Calculations with MACE-MPA-0 in MACE were run one candidate at a time to find which of 10 crystals of four elements had a mean nearest-neighbour distance of 2.1771 Å, within 0.0400 Å.

For all candidates, the mean atomic mass was available in advance, as listed in the following table.

| candidate | structure | mean atomic mass (u) |
|---|---|---|
| Al3Ga2InN6 | P31m | 35 |
| Sr2NbSbTe6 | P-3m1 | 116 |
| TiWCN | P3m1 | 64 |
| AlGa2In2As5 | R3m | 77 |
| LuZnAlPd | F-43m | 93 |
| La2HfSe2N2 | P-6m2 | 92 |
| TiMoSiC | P6_3mc | 46 |
| ZnCdTeSe | P3m1 | 96 |
| CaMgPt6O8 | Pm-3 | 85 |
| LuScAl2O6 | R3 | 37 |

Previous results for crystals of four elements pointed to a larger mean nearest-neighbour distance in those with a higher mean atomic mass, and this served as the guide for the search.

We started with ZnCdTeSe, which gave 2.5962 Å.

With the result too high, we chose TiWCN, whose mean atomic mass of 64 u was lower. Its calculation gave 2.1650 Å.

This was the crystal we had been looking for, and the search ended there.